Task: find the strain along [001] under uniaxial stress at which the volume per atom of TiO2 (Pnma) reaches 11.05 Å³, within 0.01 Å³. Each trial is an r2SCAN+D3(BJ) calculation in the unnamed code. You may choose from -2.4, -1.2, 0, +1.2 and +2.4 %, and no other settings are possible.

The first run, at −2.4 %, gives 11.00 Å³. So far the result is too low, and it is known that stretching a crystal usually gives it more volume. The search therefore continues with 0 % and obtains 11.11 Å³.

A straight line through the last two runs reaches the target at about −1.3 %. The nearest available setting is −1.2 %, which gives 11.05 Å³. Since this is within the tolerance, no further runs are needed. In total the search took three runs.